Which of the 9 crystals of space group Fm-3m has a longitudinal speed of sound within 0.100 km/s of 6.386 km/s? I calculated the candidates in turn with SevenNet-0, using SevenNet. Listed here is the mean nearest-neighbour distance of each candidate, as obtained in earlier calculations.

| candidate | mean nearest-neighbour distance (Å) |
|---|---|
| BaCaSn2O6 | 2.2364 |
| Ba2TaRuO6 | 2.2010 |
| Ba2TiTaO6 | 2.2075 |
| Ca2MgSO6 | 1.9267 |
| Ba6SnPbO2 | 2.9989 |
| Li3P | 2.5783 |
| Sr6SnPbO2 | 2.8164 |
| K2TaSbO6 | 2.1750 |
| Ca6SnPbO2 | 2.6314 |

The choice of the next candidate is guided by earlier results for crystals of space group Fm-3m, in which a larger mean nearest-neighbour distance mostly coincided with a lower longitudinal speed of sound.

Starting with Sr6SnPbO2, the result is 3.670 km/s. That is too low, so the next candidate should have a smaller mean nearest-neighbour distance: BaCaSn2O6, at 2.2364 Å. It gave 6.418 km/s. That matches the target of 6.386 km/s, so this crystal is the one looked for.